A worked search: density of states near the Fermi level across crystals of space group R-3m that contain iridium

We have 9 crystals of space group R-3m that contain iridium and want one whose density of states near the Fermi level is 0.497 states/eV per atom, give or take 0.020 states/eV per atom. The density of states near the Fermi level is calculated with CP2K at the PBE level, one crystal at a time. A separate method, PBEsol, was used to relax the crystal structures before these calculations were run.

The following table gives the mean atomic mass of each candidate. These values are already known.

\begin{tabular}{lr}
\hline
candidate & mean atomic mass (u) \\
\hline
Cu5Ir & 85.0 \\
Al4NiIr2Ru & 81.5 \\
IrRu & 146.6 \\
Ir3Ru4 & 140.1 \\
Ir4SiGe & 144.9 \\
PtIr & 193.7 \\
Ti4FeCuIr2 & 86.9 \\
IrRuSi4 & 67.6 \\
Sc4Ga2PtIr & 88.3 \\
\hline
\end{tabular}

A helpful pattern from earlier results on crystals of space group R-3m that contain iridium is that a higher mean atomic mass usually comes with a higher density of states near the Fermi level. We follow it when choosing. We start with IrRu, whose density of states near the Fermi level comes out as 0.880 states/eV per atom. Since the value is too high, we look for a lower mean atomic mass. Sc4Ga2PtIr has 88.3 u, and its result is 0.483 states/eV per atom. That is close enough to the target of 0.497 states/eV per atom, so the search ends with this crystal.